This workflow searches 9 crystals of the WC type for a maximum zone-centre phonon frequency without LO shift of 427.5 cm⁻¹, accepting results within 10.0 cm⁻¹. Each candidate is calculated in turn with PBEsol in GPAW 26.7.0.

The volume per atom of each candidate is known from earlier calculations and is listed below.

```
candidate  volume per atom (Å³)
LiPb                       22.9
LiRh                       13.1
VAl                        14.2
VC                          9.1
NiMo                       13.0
ZnAl                       15.4
MgPb                       25.8
HfS                        16.7
SrLa                       41.4
```

For crystals of the WC type, earlier calculations indicate that a lower maximum zone-centre phonon frequency without LO shift mostly accompanies a larger volume per atom. The candidates are ranked accordingly.

The search starts with HfS. Its maximum zone-centre phonon frequency without LO shift comes out at 324.2 cm⁻¹. Too low. The next choice is VC, whose volume per atom of 9.1 Å³ is smaller, and it yields 546.3 cm⁻¹. Drawing a straight line through the two most recent results points to a volume per atom near 13.2 Å³. We therefore try LiRh (13.1 Å³) and obtain 433.9 cm⁻¹. This is the crystal the search was looking for, so it ends here.